I have 10 crystals that contain lanthanum to choose from, and I want one with a formation energy of −0.91 eV/atom within 0.10 eV/atom. I compute the formation energy for one candidate at a time, with PBEsol in VASP. Earlier calculations already provide the mean nearest-neighbour distance of each candidate. I list these values here.

```
candidate,mean nearest-neighbour distance (Å)
ThLaZn (Ima2),2.998
LaScIn2O6 (R3),2.126
La6MgInC2 (P4/mmm),2.804
KLaSnBiO6 (F-43m),2.230
LaFe2RuO6 (R3),1.981
LaTe (CsCl type),3.353
NaLaTiNbO6 (F-43m),2.115
La2WO6 (Ccce),2.050
LaRu2Si2 (I4/mmm),2.546
La2YAlO6 (R-3),2.045
```

Among crystals that contain lanthanum, earlier results show that a larger mean nearest-neighbour distance mostly goes with a higher formation energy. I let this guide which candidate to try. First I calculated LaFe2RuO6, and the formation energy is −1.71 eV/atom. Since the result is too low, I moved to LaScIn2O6, whose mean nearest-neighbour distance is larger at 2.126 Å. The result is −2.59 eV/atom. The result for LaScIn2O6 moved away from the target, against the rule of thumb, so the mean nearest-neighbour distance is not all that counts. I continue the search. Since the result is too low, I moved to La6MgInC2, whose mean nearest-neighbour distance is larger at 2.804 Å. The result is −0.18 eV/atom. Drawing a straight line through the two latest results suggests a mean nearest-neighbour distance of roughly 2.599 Å. The closest remaining crystal is LaRu2Si2, at 2.546 Å, which yields −0.90 eV/atom. I therefore ended the search here, since this is the crystal I set out to find.